### Selecting from films that contain sodium by surface energy

Among 10 films that contain sodium, one with a surface energy of 0.36 J/m², within 0.02 J/m², is sought. Candidates are calculated one at a time with PET-MAD-S 1.6+D3(BJ) in UPET 0.3.1. Earlier calculations give the mean nearest-neighbour distance of each candidate, as listed below.

```
candidate	crystal structure	film	mean nearest-neighbour distance (Å)
Na6BiSb(11-20)	P-6m2	5.4 Å	3.0529
NaF(001)	rock salt	13.9 Å	2.2813
NaSnN(11-20)	P6_3mc	6.6 Å	2.1372
NaLi2Sc3N3Cl3(010)	Cm	10.0 Å	2.1687
NaBr(110)	rock salt	4.2 Å	2.7989
NaS(11-20)	P6_3/mmc	8.9 Å	2.4515
Na3Li3I2Cl4(110)	P2/m	10.4 Å	2.4660
Na2PdC2(11-20)	P-3m1	4.5 Å	1.8650
Na4ZnCdS4(001)	I222	10.9 Å	2.5457
NaBiS2(010)	Fdd2	8.7 Å	2.6533
```

Among films that contain sodium, a larger mean nearest-neighbour distance mostly goes with a lower surface energy, according to earlier results. The choice of candidate follows this.

NaBiS2(010) comes first. Its surface energy is 0.45 J/m². Since the value is too high, NaBr(110) follows, with its larger mean nearest-neighbour distance of 2.7989 Å. The result is 0.37 J/m². It is therefore the crystal that was sought, and no further candidates need checking.